The question was which of 10 crystals of space group Imm2 that contain oxygen would reach a volume per atom of 12.268 Å³, to within 0.200 Å³. To answer it, the volume per atom was calculated for one candidate after another with PBE, using VASP 6.6.1.

Before the search began, the mean atomic mass of each candidate was known. It is given below.

| candidate | mean atomic mass (u) |
|---|---|
| BaSrHf2O6 | 68 |
| ZnCd3O4 | 58 |
| ScTa2GaO8 | 50 |
| SrRu2PbO6 | 59 |
| BaRu2PbO6 | 64 |
| Sr2IrS2O2 | 66 |
| HfAl2PbO6 | 54 |
| CaRu2PbO6 | 55 |
| Zn6CuO7 | 41 |
| Zn6SiGeO2 | 52 |

Among crystals of space group Imm2 that contain oxygen, a higher mean atomic mass had mostly come with a larger volume per atom in earlier results, so this trend was followed when picking candidates.

The search began with Zn6SiGeO2. Its volume per atom came out as 15.522 Å³. The value was too high. The next candidate therefore had a lower mean atomic mass: Zn6CuO7, with 41 u, which gave 12.328 Å³. Zn6CuO7 met the target with 12.328 Å³, after two runs.